Among 10 crystals of space group Cmmm, the one with a mean nearest-neighbour distance of 2.454 Å, within 0.030 Å, was sought. The mean nearest-neighbour distance was calculated for one candidate at a time with PBE in the unnamed code. For all candidates, the mean atomic mass is known in advance, as listed below.

| candidate | mean atomic mass (u) |
|---|---|
| Fe7Co5Pt2 | 76.8 |
| NbW | 138.4 |
| TiSiO4 | 23.3 |
| ZrTi3Se8 | 72.2 |
| Ba4CaZr5O15 | 51.4 |
| Ba2SrSn3O9 | 57.5 |
| Ba2SrZr2SnO9 | 53.8 |
| NbMo | 94.4 |
| BiPSe2O2 | 71.6 |
| SrCaZr2O6 | 40.6 |

Earlier results for crystals of space group Cmmm show that those with a higher mean atomic mass mostly have a larger mean nearest-neighbour distance. This relation was used to guide the choice of candidates.

1. The search was begun with Ba2SrZr2SnO9, for which 2.253 Å was obtained.
2. As the value fell short of the target, Fe7Co5Pt2, whose mean atomic mass is higher at 76.8 u, was calculated next and gave 2.474 Å.

This crystal is thus the one that was looked for, and no further candidates were calculated.